**Al3Ga3Sb5As (Cm): setting the mean nearest-neighbour distance by share of Al replaced by B**

The task is to find the share of Al replaced by B at which the mean nearest-neighbour distance of Al3Ga3Sb5As (Cm) reaches 2.4502 Å, within 0.0100 Å. We answer this with LDA calculations in the unnamed plane-wave code. The settings we are able to run are 0, 33.3, 66.7 and 100 %, and no others.

Our starting point is 100 %, with a result of 2.2867 Å.

The first run, at the outermost setting, gave a value that is too low. With that, the search can only move in one direction. Next comes 33.3 %, with a result of 2.4483 Å. This value is close enough to the target, and we stop after two runs.